## Locating the pressure that gives LiTaO3 (R-3c) a chosen change in volume per atom

For LiTaO3 (R-3c), the question is which pressure gives a change in volume per atom of −2.18 %, to within 0.30 %. It is answered with PBEsol calculations in Quantum ESPRESSO. Runs can be performed only at 4, 8, 12 and 16 GPa.

A first run at 8 GPa yields −4.39 %. The result falls short of the target. To find the direction, a second run is made at 12 GPa, which gives −6.21 %. The straight line through the two most recent runs meets the target at about 3.1 GPa. At 4 GPa, the nearest setting, the result is −2.34 %. The result is close enough to the target, and no further runs are needed.